We want to find the biaxial strain in the (001) plane at which the mean nearest-neighbour distance of IrMoO5 (Amm2) comes to 1.926 Å, to within 0.002 Å, and use PBE calculations in CP2K for this purpose. We cannot choose the setting freely, because runs are possible only at -1.5, 0, +1.5 and +3 %.

At 0 %, the starting point, the result is 1.896 Å. Our current result is too low. We know from physics that stretching a crystal usually moves its atoms apart. This points to +1.5 % as the next setting, and the calculation gives 1.914 Å. From a straight line through the two latest points, the target should lie near +2.5 %. The closest setting available, +3 %, yields 1.926 Å. At +3 % the result is 1.926 Å, which meets the target of 1.926 Å after three runs.